Among 12 point defects in crystals that contain indium, the one with a maximum gap near the Fermi level of 1.8 eV, within 0.1 eV, is sought. The maximum gap near the Fermi level is calculated with PBE in VASP for one candidate at a time. Below, each candidate is listed with its distance to the site's neighbours from earlier calculations.

```
candidate    crystal structure                      defect  mean distance to neighbours (Å)
GaInP2                    P3m1                    11.1% Cd                            2.581
ScInN2                    R-3m  Al-doped, cell of 28 atoms                            2.162
Al2GaInO6                   R3  Sc-doped, cell of 40 atoms                            2.105
Al5InN6                   P31m  Sn-doped, cell of 36 atoms                            2.148
YScIn2N4                    Cm                    12.5% Pb                            2.485
AlIn3O6                     R3  Ge-doped, cell of 40 atoms                            1.988
Al3InSb2AsP               Pmm2  Si-doped, cell of 32 atoms                            2.491
AlGaInP3                  Imm2  Sn-doped, cell of 30 atoms                            2.689
AlGaIn2O6                P-6m2  Hg-doped, cell of 30 atoms                            2.330
AlIn4P5                    R3m                      25% Zn                            2.427
Cs2InAgBr6              I4/mmm   I-doped, cell of 30 atoms                            2.911
Y2GaInN4                 P-42m  Cd-doped, cell of 32 atoms                            2.330
```

Earlier results for point defects in crystals that contain indium show that those with a larger distance to the site's neighbours mostly have a smaller maximum gap near the Fermi level. This is used to guide the choice of candidates.

1. As the first candidate, GaInP2 with 11.1% Cd is calculated, and its maximum gap near the Fermi level comes out as 0.5 eV.
2. A smaller distance to the site's neighbours is sought in the next candidate because the last result lies below the target. This leads to Al-doped ScInN2, with 2.162 Å, which gives 1.8 eV.

Since 1.8 eV, obtained for Al-doped ScInN2, is within the accepted tolerance, Al-doped ScInN2 is taken as the result of the search.